The density of Cr2Al (I4/mmm) is to be brought to 5.873 g/cm³, within 0.004 g/cm³, by choosing the strain along [110] under uniaxial stress. Each run is a PBEsol calculation in SIESTA 5.4.2. Restrict the search to -1, 0, +1 and +2 %, since these are the only settings at which runs can be carried out.

We start at 0 % and obtain 5.901 g/cm³. The current result is too high. Given that stretching a crystal usually lowers its density, +2 % is the sensible next choice, and it yields 5.841 g/cm³.

A straight line through the two latest results meets the target near +0.9 %, so the next run is at +1 %: 5.873 g/cm³. This is within the tolerance of the target, so the search ends here.